For CuCSN (R3m), we want to find the biaxial strain in the (10-10) plane at which the mean nearest-neighbour distance comes to 1.4769 Å, within 0.0005 Å. We answer this with calculations using PET-OMat-S in UPET. We cannot choose any setting we like here. The only ones we can run are -3, -2, -1 and 0 %.

The first run, at -3 %, gives 1.4666 Å. At this point the result is too low. Here a basic fact helps us: stretching a crystal usually moves its atoms apart. Following it, we choose -2 % for the next run and obtain 1.4698 Å. A straight line through the last two runs reaches the target at about +0.2 %. The nearest setting available is 0 %, and it gives 1.4768 Å. That result lies within the tolerance, and we can stop here. The search took three runs.